Choosing the biaxial strain in the (001) plane that gives Co3Pd2 (R-3m) its target volume per atom

Which biaxial strain in the (001) plane gives Co3Pd2 (R-3m) a volume per atom of 12.671 Å³, within 0.020 Å³? Runs with MEAM in LAMMPS settle this. Only -0.8, 0, +0.8 and +1.6 % may be used as settings for the runs.

Starting at 0 %, the calculation gives 12.740 Å³.

At present the value is too high. It is known that stretching a crystal usually gives it more volume, so the search moves to -0.8 %. This gives 12.623 Å³.

No setting meets the tolerance. The neighbouring settings -0.8 % and 0 % give results either side of the target of 12.671 Å³, but neither lies close enough. The nearer is -0.8 %, with 12.623 Å³, and a straight line between the two results reaches 12.671 Å³ at about -0.47 %.